## A crystal with a chosen maximum zone-centre phonon frequency without LO shift among crystals of space group P6_3/mmc

Target: a maximum zone-centre phonon frequency without LO shift of 311.7 cm⁻¹, within 30.0 cm⁻¹. The candidates are 13 crystals of space group P6_3/mmc. Their maximum zone-centre phonon frequency without LO shift is calculated one by one with MACE-MPA-0 in MACE 0.3.16. The mean atomic mass needs no calculation here. The known values are listed below.

```
candidate  mean atomic mass (u)
Ta3VC2                    103.0
CuScO2                     35.1
ZrMoN2                     53.8
InCoO3                     44.4
LaZnPt2                   148.6
LaLuO3                     72.4
ZrP                        61.1
TlGeN2                     76.3
LiNbO2                     33.0
Zr2VN                      61.8
La                        138.9
C                          12.0
LiH                         4.0
```

Among crystals of space group P6_3/mmc, a higher mean atomic mass mostly goes with a lower maximum zone-centre phonon frequency without LO shift. Earlier results show this. The choice of candidate follows from it.

TlGeN2 is calculated first. Its maximum zone-centre phonon frequency without LO shift is 762.0 cm⁻¹.

That is too high. The next candidate has a higher mean atomic mass. It is La, with a mean atomic mass of 138.9 u. It gives 75.0 cm⁻¹.

Linear estimate: the target lies at a mean atomic mass of about 117.3 u. Among those left, Ta3VC2 is closest, with 103.0 u. It gives 647.3 cm⁻¹.

The search ends without a match. The results so far and the search rule put the wanted mean atomic mass between 103.0 u and 138.9 u. No untried candidate falls in that range. The closest result came from La, at 75.0 cm⁻¹. The search took three runs.